Among 13 crystals of space group Cmce, we look for a formation energy of -2.4150 eV/atom. A deviation of up to 0.1000 eV/atom is accepted. Candidates are calculated one by one with r2SCAN, using VASP.

For every candidate, we already know the mean atomic mass:

```
candidate  mean atomic mass (u)
Ag3AuSn4                    124
Ag2Se                        98
Y2WO6                        51
WBi2O6                       78
Hf2Ni3Si4                    72
RuGe2                        82
Sr2SnO4                      51
PtGe2                       113
Ca2TaO4                      46
Ca2RuO4                      35
PdGe2                        84
NiGe2                        68
CoGe2                        68
```

For crystals of space group Cmce, a higher mean atomic mass mostly means a higher formation energy. We use this to choose the next candidate.

For CoGe2, the first candidate, the formation energy is -0.0395 eV/atom.

This is too high. So the next crystal should have a lower mean atomic mass. We take Ca2RuO4, with mean atomic mass 35 u. It gives -2.4064 eV/atom.

This is the crystal we wanted. It took two runs.